You wanted to know what biaxial strain in the (010) plane brings the density of states near the Fermi level of NbV (Cmmm) to 1.63 states/eV per atom, give or take 0.01 states/eV per atom. I ran PBEsol calculations in Quantum ESPRESSO to find out. Bear in mind that the only settings available for runs are -2.4, -1.2, 0, +1.2 and +2.4 %.

The first run, at +2.4 %, gave 1.69 states/eV per atom. The first run used a setting at one end of the range, and its result was too high. That leaves only the settings on one side, so I tried 0 % next, which gave 1.54 states/eV per atom. A straight line through the last two runs reaches the target at about +1.4 %. The nearest available setting is +1.2 %, which gave 1.63 states/eV per atom. That falls within the tolerance, so no further runs were needed.